The question is at which pressure the lattice parameter a of Sr2HfSnO6 (P4/mmm) reaches 4.0272 Å, within 0.0060 Å. Calculations with PET-OMAD-S in UPET answer it. The only settings that can be computed are 0, 4, 8 and 16 GPa.

The first run is at 0 GPa. It gives 4.0874 Å. At this point the value is too high. The relevant fact is that pressure usually shortens the lattice parameters. This points to 4 GPa as the next setting. The run gives 4.0550 Å. Drawing a straight line through the last two results gives about 7.4 GPa for the target. The nearest setting available is 8 GPa. It yields 4.0257 Å. The result lies within the tolerance. The search took three runs in total.